My aim was to find the biaxial strain in the (001) plane for which the volume per atom of MgAl2O4 (spinel) comes to 9.10 Å³ with an accuracy of 0.02 Å³. I did this with PBEsol in VASP 6.6.1. Only -4.5, -3, -1.5 and 0 % could be used as settings in my runs.

I started at 0 % and got 9.51 Å³. The value so far was too high. Since stretching a crystal usually gives it more volume, I moved to -3 %, which gave 9.25 Å³. I drew a straight line through my last two results, which crosses the target near -4.7 %. The nearest setting available was -4.5 %, giving 9.10 Å³. The result is within the tolerance, which ended the search after three runs.